# Selection among crystals that contain ruthenium of a crystal with a prescribed formation energy

The aim is to identify, among 14 crystals that contain ruthenium, one with a formation energy of -0.545 eV/atom within 0.080 eV/atom. The candidates are calculated one after the other with SevenNet-0 in SevenNet 0.13.0.

Earlier calculations provide the mean nearest-neighbour distance for every candidate. These values are collected in the following table.

\begin{tabular}{lrr}
\hline
candidate & structure & mean nearest-neighbour distance (Å) \\
\hline
Sr2HfRuO6 & P4/mbm & 2.153 \\
CuRu & WC type & 2.629 \\
NiPtRu2 & P3m1 & 2.592 \\
ZrVRuSi2 & I-4m2 & 2.475 \\
Al2Ru & P4/mmm & 2.533 \\
CoNiRuGe6 & P3m1 & 2.470 \\
Fe2PtRu & P4/mmm & 2.620 \\
RuSnPb2O6 & P4/mmm & 2.187 \\
TiRuO4 & Cmmm & 1.983 \\
Rh3Ru7 & P-6m2 & 2.674 \\
Ru6Si2B & P-62m & 2.349 \\
IrRu3 & R-3m & 2.694 \\
BaSr2Ru3O9 & P4/mmm & 2.158 \\
BaCaRu2O6 & Amm2 & 2.112 \\
\hline
\end{tabular}

For crystals that contain ruthenium, a larger mean nearest-neighbour distance has mostly been found to go with a higher formation energy in earlier results, and the choice of the next candidate is guided accordingly. For the first candidate, IrRu3, the calculation gives 0.049 eV/atom. This result is too high, so a crystal with a smaller mean nearest-neighbour distance is taken next: Al2Ru, with a mean nearest-neighbour distance of 2.533 Å. It gives -0.568 eV/atom. The target of -0.545 eV/atom is met within the tolerance, and the search among the crystals ends here.